**Finding a target energy above the undeformed crystal for TiO2 (anatase) by varying the shear strain ε_xz**

We want to find the shear strain ε_xz at which TiO2 (anatase) has an energy above the undeformed crystal of 1.1 meV/atom, allowing 0.1 meV/atom either way. Each run is a calculation with LDA in the unnamed code. Runs are available at +0.33, +0.67, +1, +1.33, +1.67 and +2 % and at no other settings.

The first run, at +1.67 %, gives 1.8 meV/atom. The value so far is too high. We know that the energy rises as the crystal is deformed further, so the next setting to try is +1 %. It gives 0.6 meV/atom. With the target between the runs at +1 % and +1.67 %, the natural next step is +1.33 %. There we obtain 1.1 meV/atom. That result is close enough to 1.1 meV/atom, and we can stop.